Matching a set longitudinal speed of sound: survey of crystals of space group P2_1/m that contain palladium

The task is to find which of 11 crystals of space group P2_1/m that contain palladium has a longitudinal speed of sound of 4.424 km/s, to within 0.040 km/s. The longitudinal speed of sound is calculated for one candidate at a time with MACE-MPA-0 in MACE 0.3.16.

The table below lists the mean nearest-neighbour distance of every candidate, as obtained in earlier calculations.

<table>
<tr><th>candidate</th><th>mean nearest-neighbour distance (Å)</th></tr>
<tr><td>Co2PdPt</td><td>2.582</td></tr>
<tr><td>Co5AgPd</td><td>2.488</td></tr>
<tr><td>Cu2PdSn</td><td>2.639</td></tr>
<tr><td>FeCo2Pd</td><td>2.505</td></tr>
<tr><td>NiPdSi2</td><td>2.344</td></tr>
<tr><td>Pd2SiGe</td><td>2.480</td></tr>
<tr><td>NiPdGe2</td><td>2.418</td></tr>
<tr><td>ZrHfPdP</td><td>2.576</td></tr>
<tr><td>MnZnPd4</td><td>2.629</td></tr>
<tr><td>Co2NiPd</td><td>2.501</td></tr>
<tr><td>PdPtSi2</td><td>2.437</td></tr>
</table>

In crystals of space group P2_1/m that contain palladium, earlier calculations show the longitudinal speed of sound tending to be lower when the mean nearest-neighbour distance is larger. Candidates are chosen with this in mind. Starting with Co2NiPd, the longitudinal speed of sound comes out at 5.540 km/s. Since the value is too high, the search moves to a larger mean nearest-neighbour distance and takes Cu2PdSn (2.639 Å), which yields 4.007 km/s. From the last two results, a linear estimate puts the target at a mean nearest-neighbour distance of roughly 2.601 Å. Among those left, Co2PdPt is nearest with 2.582 Å. It yielded 4.988 km/s. The straight line through the two latest results meets the target at a mean nearest-neighbour distance of about 2.615 Å. Among the remaining crystals MnZnPd4, with 2.629 Å, is closest, and its result is 4.451 km/s. The result lies within tolerance of the target of 4.424 km/s, so the search closes with this crystal.